Task: among 10 crystals that contain antimony, find one with a bulk modulus of 63.78 GPa, within 2.00 GPa. Each candidate is calculated in turn with PBE in VASP. We already have the volume per atom of each candidate from earlier calculations. They are listed below.

<table>
<tr><th>candidate</th><th>structure</th><th>volume per atom (Å³)</th></tr>
<tr><td>Na2LiSbI6</td><td>P4/m</td><td>39.914</td></tr>
<tr><td>In3SbAsN</td><td>P3m1</td><td>26.766</td></tr>
<tr><td>Ta3Sb</td><td>Pm-3n</td><td>18.598</td></tr>
<tr><td>Al4SbAs2P</td><td>Pmm2</td><td>24.326</td></tr>
<tr><td>Ga4SbAsP2</td><td>P-42m</td><td>23.682</td></tr>
<tr><td>Al3InSbAs3</td><td>R3m</td><td>26.501</td></tr>
<tr><td>Al2InSb3</td><td>Imm2</td><td>32.133</td></tr>
<tr><td>BaNbSbO6</td><td>P312</td><td>16.327</td></tr>
<tr><td>In2SbP</td><td>P3m1</td><td>31.288</td></tr>
<tr><td>Al4In2Sb4AsP</td><td>P3m1</td><td>29.343</td></tr>
</table>

We choose by volume per atom. For crystals that contain antimony, a larger volume per atom has mostly gone with a lower bulk modulus.

Start with Ta3Sb. The result is 188.30 GPa.

This is too high, so we need a larger volume per atom. Al2InSb3 has 32.133 Å³. Its result is 45.47 GPa.

A linear estimate from the last two results gives a volume per atom of about 30.398 Å³. The closest remaining candidate is In2SbP (31.288 Å³). Its result is 44.73 GPa.

This is further from the target, not closer. So the volume per atom is not the only factor. We go on with the search after In2SbP. Since the result is too low, a smaller volume per atom is required. The candidate Al4In2Sb4AsP (29.343 Å³) gives 48.86 GPa.

Linear estimate for the volume per atom: about 22.317 Å³. Nearest remaining candidate: Ga4SbAsP2, with 23.682 Å³. Result: 62.53 GPa.

So this is the crystal we wanted. It meets 63.78 GPa.